We look for the share of O replaced by N at which the lattice parameter a of SrTiO3 (cubic perovskite) reaches 3.902 Å, within 0.001 Å, using PBEsol in Quantum ESPRESSO 7.5. Any run has to use one of 0, 4.17, 8.33 and 16.67 %.

At 4.17 %, the first result is 3.894 Å. The value is below the target. With only one point, the direction is unclear, so we try 16.67 % and get 3.913 Å. From a straight line through the two latest results, the target should lie near 9.4 %. The closest setting, 8.33 %, gives 3.901 Å. Since this falls within the tolerance, no further run is needed.

For reference, all runs appear in the following table in order of execution.

```
share replaced (%)  a (Å)
4.17                3.894
16.67               3.913
8.33                3.901
```